Aim of this series: the biaxial strain in its plane giving PtSeS (single layer) an electron affinity of 4.795 eV within 0.007 eV, found from runs with LDA in GPAW 26.7.0. Only the settings 0, +1, +2 and +3 % were available for runs.

The series began at +1 %, with a result of 4.695 eV. Since the value was too low and one run gave no direction, the next run was placed at +2 %. Result: 4.742 eV. A linear estimate placed the target at about +3.1 %. The run was made at +3 % instead, as the nearest possible setting, and gave 4.790 eV. Target reached at +3 % with 4.790 eV, after three runs.